### Biaxial strain in the (100) plane as a control parameter for the effective hole mass of GaAlN2 (Cm)

The biaxial strain in the (100) plane at which the effective hole mass of GaAlN2 (Cm) reaches 0.553 mₑ, within 0.005 mₑ, was determined from AM05 calculations performed with VASP. The atomic positions and cell parameters had been optimized with r2SCAN before these calculations were performed. Only the settings -0.75, 0, +0.75 and +1.5 % could be sampled in the calculations.

The search was started at 0 %, where 0.594 mₑ was found.

The first result is above the target, so a second point at +0.75 % was calculated to find the direction of change. A value of 0.554 mₑ was obtained. The target of 0.553 mₑ is thus met within the tolerance, and the search was concluded after two runs.